We have 12 crystals of space group Pmmm that contain molybdenum, and we want the one whose mean nearest-neighbour distance comes to 2.74 Å, give or take 0.01 Å. Each candidate gets its own PBE calculation in Quantum ESPRESSO 7.5. We don't have to calculate the mean atomic mass. It is already known for all candidates:

<table>
<tr><th>candidate</th><th>mean atomic mass (u)</th></tr>
<tr><td>ZrHf2MoSi4</td><td>82.1</td></tr>
<tr><td>CoRuMo2Si2</td><td>68.0</td></tr>
<tr><td>Hf2VMoSi4</td><td>77.0</td></tr>
<tr><td>TiCoRuMo</td><td>76.0</td></tr>
<tr><td>TaCoRuMo</td><td>109.2</td></tr>
<tr><td>Hf2NbMoSi4</td><td>82.3</td></tr>
<tr><td>NbV2MoO8</td><td>34.9</td></tr>
<tr><td>CoNiMo2</td><td>77.4</td></tr>
<tr><td>NbWMo6</td><td>106.6</td></tr>
<tr><td>NbCoRuMo</td><td>87.2</td></tr>
<tr><td>CoRuWMo</td><td>109.9</td></tr>
<tr><td>Hf2TiMoSi4</td><td>76.6</td></tr>
</table>

Among crystals of space group Pmmm that contain molybdenum, earlier results show that a higher mean atomic mass mostly comes with a larger mean nearest-neighbour distance. This guides which candidate we try next. We start with CoRuMo2Si2, and its mean nearest-neighbour distance comes out as 2.43 Å. As the result falls short of the target, NbWMo6, with a higher mean atomic mass of 106.6 u, is calculated next and gives 2.74 Å. This result is close enough to 2.74 Å, which makes it the crystal we were after.